### Finding the strain along [0001] under uniaxial stress that gives Ga3InO6 (R3) a chosen maximum zone-centre phonon frequency without LO shift

Calculations with PBE, run in the unnamed plane-wave code, can tell us at which strain along [0001] under uniaxial stress the maximum zone-centre phonon frequency without LO shift of Ga3InO6 (R3) comes to 615 cm⁻¹, within a tolerance of 1 cm⁻¹. Only the following settings can be computed: -1.2, 0, +1.2 and +2.4 %.

The search opens at 0 %, with a result of 626 cm⁻¹.

The value is above the target, but from one run we cannot yet tell which way the setting should change. A second run at −1.2 % gives 632 cm⁻¹.

Drawing a straight line through the two most recent results points to about +2.2 %. We take the closest setting, +2.4 %, and get 614 cm⁻¹.

That result lies within the tolerance, and the search ends here, after three runs.